**Search among crystals that contain zirconium for a crystal with a set effective hole mass**

It is to be found which of 14 crystals that contain zirconium reaches an effective hole mass of 0.39 mₑ to within 0.07 mₑ. For this, PBE calculations in VASP are run on one candidate at a time.

The band gap of each candidate, as known from earlier calculations, is listed in the following table.

| candidate | structure | band gap (eV) |
|---|---|---|
| Zr2HfGeO8 | I-4 | 4.130 |
| Zr3HfO8 | R-3m | 3.357 |
| La2ZrS2N2 | P-6m2 | 0.388 |
| ZrTiPb2O6 | Fm-3m | 2.374 |
| ZrSiSn2O6 | Amm2 | 2.040 |
| ZrHfSi4Sn2O16 | P-4m2 | 2.599 |
| ZrHfSe4 | I4_1/a | 0.646 |
| ZrTiPb2O6 | Imm2 | 2.443 |
| ZrHfGe2O6 | Amm2 | 2.524 |
| ZrSi2SnO8 | Immm | 2.194 |
| Zr3Hf2O10 | R-3m | 3.398 |
| PbZrO3 | I4/m | 2.456 |
| Sc2ZrPbO6 | Pmn2_1 | 3.058 |
| ZrTiPb2O6 | Cm | 2.847 |

The selection is guided by a trend seen in earlier results for crystals that contain zirconium: where the band gap is larger, the effective hole mass is mostly larger as well.

A first calculation was made for ZrHfGe2O6, giving 0.85 mₑ. That is too high, so the next candidate should have a smaller band gap: ZrSiSn2O6, with a band gap of 2.040 eV. It gives 0.49 mₑ. Since the result was too high, ZrHfSe4 was chosen next for its smaller band gap of 0.646 eV. A value of 0.34 mₑ was obtained. With this result, the crystal sought is identified, and the search is stopped.